## Selection of crystals that contain yttrium by maximum zone-centre phonon frequency without LO shift

For 13 crystals that contain yttrium, the maximum zone-centre phonon frequency without LO shift is not yet known. The crystal that reaches 1061 cm⁻¹, within 10 cm⁻¹, is located by calculating the candidates successively with PET-OMat-S+D3(BJ) in UPET.

The table below gives, for each candidate, the mean nearest-neighbour distance obtained in earlier calculations.

```
candidate   structure  mean nearest-neighbour distance (Å)
YSc2N3          P-3m1                               2.2905
YSc4N5           C2/m                               2.2241
YSc2In3N6          Cm                               2.2869
YAl2InN4       P4/mmm                               2.1721
YClO           P4/nmm                               2.4899
LuY2Ni3Sb3       P3m1                               2.6835
Y2Si2O7          C2/m                               1.7484
YPS4              I-4                               2.1677
YInN2           P-4m2                               2.2133
Y2GaInN4          R3m                               2.3123
YInN2            R-3m                               2.3775
YSc2Al3N6          Cm                               2.0825
Y2Sc3In2N7        R3m                               2.2995
```

Among crystals that contain yttrium, a larger mean nearest-neighbour distance has generally gone together with a lower maximum zone-centre phonon frequency without LO shift in earlier results, and the search makes use of this.

YInN2 (R-3m) is calculated first and gives 572 cm⁻¹. A smaller mean nearest-neighbour distance is called for, as the last value was too low. For Y2Si2O7, with a mean nearest-neighbour distance of 1.7484 Å, the calculation gives 1065 cm⁻¹. The calculation for Y2Si2O7 gives 1065 cm⁻¹, which satisfies the target of 1061 cm⁻¹. In all, two runs were made.